**Search over biaxial strain in the (0001) plane for a chosen volume per atom of YGa3O6 (R3)**

For YGa3O6 (R3), the biaxial strain in the (0001) plane is varied until the volume per atom reaches 10.687 Å³ within 0.020 Å³. All runs use PBE in the unnamed plane-wave code. Runs are available only at the following settings: -3, -2, -1 and 0 %.

A first calculation at −1 % gives 10.945 Å³. −2 % is chosen next because the value is too high and stretching a crystal usually gives it more volume. The calculation returns 10.814 Å³. The last two runs define a straight line that meets the target at about −3.0 %. The nearest possible setting, −3 %, yields 10.685 Å³. With this result inside the tolerance, the workflow finishes after three runs.

All runs from the steps above are collected in the following table in chronological order.

| strain (%) | volume per atom (Å³) |
|---|---|
| −1 | 10.945 |
| −2 | 10.814 |
| −3 | 10.685 |